### A target formation energy among crystals that contain calcium

Among 17 crystals that contain calcium, a crystal with a formation energy of -0.78 eV/atom within 0.10 eV/atom is sought. The formation energy is calculated for one candidate at a time, with PBE in VASP 6.6.1. Listed below is the volume per atom of every candidate, as known from earlier calculations.

```
candidate           structure  volume per atom (Å³)
CaHgGeSe3                 P-6                  32.6
CaF2                     Pnma                  12.9
Ca2Ru2N3F3               Fmm2                  18.0
CaVSeO2                  Amm2                  15.9
SrCa3Hg2Sn2             P-4m2                  29.7
CaPd2As2               I4/mmm                  19.5
BaCaZr2O6               I-42m                  14.3
CaMgHN                 I4_1md                  13.6
CsCaCl3      cubic perovskite                  32.6
CaIn2                P6_3/mmc                  27.8
CaTi2O5                  Pmmn                  13.4
CaMnSi                 P4/nmm                  20.0
SrCaMn2O6              P4/mmm                  11.0
Ca2Co3P4               I4/mmm                  15.5
BaCaRu2O6               Fm-3m                  12.6
BaCaF4                 P4/mmm                  17.0
Ca2NbRuO6              P4/mmm                  12.5
```

The choice is guided by earlier results for crystals that contain calcium, in which a larger volume per atom mostly came with a higher formation energy. A value of -1.72 eV/atom is calculated for the first candidate, BaCaRu2O6. As the last value lies below the target, Ca2Ru2N3F3, with a larger volume per atom of 18.0 Å³, follows. It yields -1.27 eV/atom. With the result too low, CaMnSi is calculated next, as its volume per atom of 20.0 Å³ is larger. The value obtained is -0.37 eV/atom. From a straight line through the two most recent points, a volume per atom of about 19.1 Å³ is expected to meet the target. Among those left, CaPd2As2 (19.5 Å³) is nearest, and its result is -0.73 eV/atom. This crystal is therefore the one sought, and the search ends after four runs.